We search for the share of Y replaced by Lu that brings the density of Y2O3 (P-3m1) to 8.985 g/cm³, with a tolerance of 0.200 g/cm³. Each run uses MACE-MPA-0 in MACE. The calculations can be set up for the following settings and no others: 0, 25, 50, 75 and 100 %.

A first run at 25 % returns 6.578 g/cm³. The result falls short of the target. A second run at 50 % is needed to see the trend, and it yields 7.790 g/cm³. Fitting a straight line to the last two results puts the target near 75 %. The run at 75 %, the nearest setting, gives 9.076 g/cm³. The result lies within the tolerance, and the target of 8.985 g/cm³ is met after three runs.